Target minimum direct gap for K4Li2AsP (Amm2): search over biaxial strain in the (001) plane

Using GPAW 26.7.0 with HSE06@PBE, we vary the biaxial strain in the (001) plane for K4Li2AsP (Amm2) until its minimum direct gap comes to 1.698 eV, within 0.010 eV. All crystals entered the calculations in structures previously relaxed with PBE. Calculations can be done at -3, -1.5, 0, +1.5 and +3 % only, which sets the resolution of the answer.

The search begins at 0 %, which gives 1.629 eV. This is too low, and one run does not show which way to go. A second run at -3 % gives 1.758 eV.

From the last two runs, a linear estimate gives -1.6 %. At -1.5 %, the closest available setting, the result is 1.694 eV. The target is reached at -1.5 %, where the value is 1.694 eV.

Table of runs to date, in the order performed:

```json
[
  {"strain (%)": 0, "minimum direct gap (eV)": 1.629},
  {"strain (%)": -3, "minimum direct gap (eV)": 1.758},
  {"strain (%)": -1.5, "minimum direct gap (eV)": 1.694}
]
```